# Searching among crystals of space group R-3m that contain oxygen for a chosen maximum zone-centre phonon frequency without LO shift

We look for a crystal with a maximum zone-centre phonon frequency without LO shift of 655 cm⁻¹, within 5 cm⁻¹, among 11 crystals of space group R-3m that contain oxygen, calculating one candidate after another with r2SCAN in VASP 6.6.1. The table that follows sets out the mean nearest-neighbour distance for each candidate, taken from earlier calculations.

| candidate | mean nearest-neighbour distance (Å) |
|---|---|
| InAgO2 | 2.108 |
| InAuO2 | 2.085 |
| CrAgO2 | 2.021 |
| ZrHfO4 | 2.183 |
| Mg3Cd2O5 | 2.170 |
| Al2CO | 1.948 |
| Cs2O | 2.860 |
| CuCrO2 | 1.880 |
| CrAuO2 | 2.019 |
| InCuO2 | 1.924 |
| LaAgO2 | 2.137 |

Previous results for crystals of space group R-3m that contain oxygen suggest a useful rule: where the mean nearest-neighbour distance is larger, the maximum zone-centre phonon frequency without LO shift is mostly lower. The search makes use of this.

The search opens with InAuO2, and the result is 644 cm⁻¹.

The last result is too low. Going to a smaller mean nearest-neighbour distance means CrAgO2, with 2.021 Å, and its result is 638 cm⁻¹.

The result for CrAgO2 is further from the target than before, against the rule of thumb, which means the mean nearest-neighbour distance does not tell the whole story. The search goes on regardless. To bring the value up, the next choice has a smaller mean nearest-neighbour distance: CrAuO2, at 2.019 Å, giving 652 cm⁻¹.

That settles it: this is the crystal that meets the target of 655 cm⁻¹.